Screening crystals that contain hafnium for a chosen density of states near the Fermi level

Among 9 crystals that contain hafnium, I searched for one with a density of states near the Fermi level within 0.02 states/eV per atom of 0.14 states/eV per atom, calculating the candidates one at a time with revPBE in FLEUR. For the structures I relied on a prior relaxation with PBEsol. Below, each candidate is listed with its known mean atomic mass.

| candidate | structure | mean atomic mass (u) |
|---|---|---|
| Hf3CN2 | I4/mmm | 95.9 |
| Hf3NbN4 | Cmmm | 85.6 |
| Hf2MoCN2 | P3m1 | 82.2 |
| Hf4VC5 | R-3m | 82.5 |
| HfNbSi | P3m1 | 99.8 |
| Hf4TaC5 | R-3m | 95.5 |
| HfC | rock salt | 95.3 |
| HfMoSi | P3m1 | 100.8 |
| ErHf | WC type | 172.9 |

Among crystals that contain hafnium, earlier results show that those with a higher mean atomic mass mostly have a higher density of states near the Fermi level. I used this to guide the choice.

1. The first candidate is Hf4TaC5, and its density of states near the Fermi level comes out as 0.21 states/eV per atom.
2. Since the result is too high, the next candidate has a lower mean atomic mass. I chose HfC (95.3 u), which gives 0.14 states/eV per atom.

I stopped at HfC, which gives 0.14 states/eV per atom and so meets the target.